Which crystal, of 11 crystals that contain indium, reaches a mean nearest-neighbour distance of 2.60 Å, within 0.04 Å? Candidates are calculated singly with MACE-MPA-0 in MACE 0.3.16. The mean atomic mass of each candidate is already known:

```
candidate       structure  mean atomic mass (u)
La2InCu            P4/mmm                114.05
GaInSb2            P4/mmm                107.02
InSb          zinc blende                118.29
SrIn2SbP           P6_3mc                 94.00
Al4InN5              R-3m                 29.28
Al4In2Sb3As3           Cm                 77.30
InFeCo2            P4/mmm                 72.13
InN           zinc blende                 64.41
InCuGeSnO6             R3                 46.57
In2Cd3O6              R3m                 60.26
Ga2InSb3            I-4m2                103.26
```

For crystals that contain indium, earlier results link a higher mean atomic mass to a larger mean nearest-neighbour distance in most cases, which helps pick the next candidate. Starting with InN gives 2.19 Å. Too low. Next comes SrIn2SbP, with a higher mean atomic mass of 94.00 u. Result: 2.86 Å. A straight line through the last two results puts the target at a mean atomic mass of about 82.52 u. Al4In2Sb3As3 comes nearest among those left, at 77.30 u, and gives 2.57 Å. The result lies within the tolerance, so this is the crystal being sought.